The aim is to find, among 12 point defects in crystals that contain arsenic, one with a change in volume per atom of -1.1 % within 0.1 %. Candidates are calculated one after the other with PBEsol in the unnamed code. The following table gives each candidate with its distance to the site's neighbours, taken from earlier calculations.

```
candidate,crystal structure,defect,mean distance to neighbours (Å)
AlIn6As7,Cm,"Ti-doped, cell of 28 atoms",2.4988
Ba2MgAs2,Cmc2_1,"Cs-doped, cell of 30 atoms",3.4745
Cd2Si2As3P,C2,"Ag-doped, cell of 32 atoms",2.5286
Al4Ga3AsP6,R3m,"Pb-doped, cell of 42 atoms",2.6638
In7As6P,R3,"Zn-doped, cell of 28 atoms",2.4404
Ga2SbAs,P-4m2,"12.5% Sn, +2.4% biaxial strain in the (001) plane",2.5988
In2AsN,P3m1,"C-doped, cell of 36 atoms",2.2331
Al7GaAs8,P-4m2,"Pb-doped, cell of 32 atoms",2.7510
Al2SbAs,R3m,"Sn-doped, cell of 32 atoms",2.7366
BaNi2As2O8,R-3,"Al-doped, cell of 52 atoms",1.9128
AlAs,zinc blende,3.7% Bi,2.6411
Al3InSb2As2,C2,"S-doped, cell of 32 atoms",2.5250
```

For point defects in crystals that contain arsenic, earlier results indicate that the change in volume per atom is mostly larger where the distance to the site's neighbours is larger. The choice of candidates follows this.

The first candidate is Zn-doped In7As6P, with a change in volume per atom of -2.0 %.

Being below the target, this calls for a larger distance to the site's neighbours. Pb-doped Al4Ga3AsP6, at 2.6638 Å, gives 2.0 %.

A linear estimate from the last two results places the target near a distance to the site's neighbours of 2.4907 Å. The closest remaining candidate is Ti-doped AlIn6As7, at 2.4988 Å, with -1.0 %.

With a result inside the tolerance, this is the crystal sought, found after three runs.